Using PBEsol in GPAW, we seek the pressure for which the lattice parameter b of SiGe (Pmma) comes to 3.855 Å, allowing a tolerance of 0.004 Å. Only the settings 0, 1.5, 3 and 6 GPa were available for the calculations, and any answer must be drawn from them.

The search opens with a run at 0 GPa, which gives 3.936 Å. The value so far was too high. Because pressure usually shortens the lattice parameters, the next run used 3 GPa, which gave 3.893 Å.

Following a linear estimate of about 5.7 GPa from the last two runs, we take the closest available setting, 6 GPa, which gives 3.856 Å. That is close enough to the target of 3.855 Å, and the search is complete after three runs.